## Locating the biaxial strain in the (0001) plane at which SiC (wurtzite) attains a given density

Calculations with PET-OMat-S+D3(BJ) in UPET are used to locate the biaxial strain in the (0001) plane at which the density of SiC (wurtzite) reaches 3.211 g/cm³ to within 0.006 g/cm³. Runs are limited to -1, -0.5, 0, +0.5 and +1 %, and no intermediate settings are available.

At 0 %, the starting point, the result is 3.240 g/cm³.

Physically, stretching a crystal usually lowers its density. As the value so far is too high, the next run was made with +1 %, which yields 3.180 g/cm³.

From the last two runs, a linear estimate puts the target at roughly +0.48 %. The run at +0.5 %, the nearest available setting, gives 3.210 g/cm³.

The result is within the tolerance of the target value, so no further runs are needed.